Finding a target electron–phonon coupling constant within crystals with the rock-salt structure

Among 12 crystals with the rock-salt structure, I search for an electron–phonon coupling constant of 0.636 within 0.030, using PBEsol in ABINIT 10.8.3 for one candidate after another. The table gives the Fermi velocity of each candidate, taken from earlier calculations.

```
candidate,mean Fermi velocity (×10⁵ m/s)
InSe,8.781
TaC,9.639
InP,7.455
ZrN,10.302
NbC,8.157
TiC,5.603
LaSe,6.718
NiH,4.296
HfB,6.908
LaS,7.065
TiN,7.368
ZrC,5.632
```

Among crystals with the rock-salt structure, those with a higher Fermi velocity have mostly shown a larger electron–phonon coupling constant in earlier results. I relied on this when selecting candidates. The first candidate is InSe, with an electron–phonon coupling constant of 1.203. Too high, so next comes ZrC with a lower Fermi velocity of 5.632 ×10⁵ m/s, giving 0.172. A linear estimate from the last two results points to a Fermi velocity near 7.049 ×10⁵ m/s. The closest remaining candidate is LaS, at 7.065 ×10⁵ m/s, which gives 0.348. Too low, so next comes NbC with a higher Fermi velocity of 8.157 ×10⁵ m/s, giving 0.845. A linear estimate gives a Fermi velocity of about 7.698 ×10⁵ m/s. The nearest remaining candidate is InP with 7.455 ×10⁵ m/s, and its result is 0.942. Contrary to the rule of thumb, InP took the value further from the target. The Fermi velocity clearly does not decide everything, and I go on. Since the value is above the target, I choose TiN, whose Fermi velocity is lower at 7.368 ×10⁵ m/s. Its result is 0.626. So this crystal is the one I was looking for, found after six runs.